Share of Br replaced by Cl and the density of CsLiBr2 (P4/nmm)

At which share of Br replaced by Cl does the density of CsLiBr2 (P4/nmm) reach 3.13 g/cm³, within 0.03 g/cm³? Calculations with PET-OMat-S in UPET answer this question. Runs are restricted to 0, 25, 50, 75 and 100 %, and no intermediate settings can be computed.

A first run at 0 % results in 3.59 g/cm³. Because the opening run already used the outermost setting and came out too high, the search could move in one direction only. The next run used 25 %, with the result 3.43 g/cm³. According to a straight line through the last two runs, about 72 % should meet the target. The run at 75 %, the closest setting, gives 3.12 g/cm³. With 3.12 g/cm³ at 75 %, the target of 3.13 g/cm³ is met after three runs.